We want the biaxial strain in the (001) plane at which NbSi2 (Cmcm) has a mean nearest-neighbour distance of 2.5076 Å, to within 0.0010 Å. The runs use HSE06 in the unnamed plane-wave code. The available settings are -1.2, 0, +1.2 and +2.4 %. There are no runs at any other setting.

Starting point: +1.2 %, which gives 2.5212 Å. We know that stretching a crystal usually moves its atoms apart. With the current value too high, that points to 0 %, and the run there gives 2.5138 Å. A linear estimate from the last two runs gives about −1.0 %. The closest available setting is −1.2 %, and it gives 2.5072 Å. That is within the tolerance, so the search stops here.

The table lists every run described above, in the order in which they were made.

| strain (%) | mean nearest-neighbour distance (Å) |
|---|---|
| 1.2 | 2.5212 |
| 0 | 2.5138 |
| −1.2 | 2.5072 |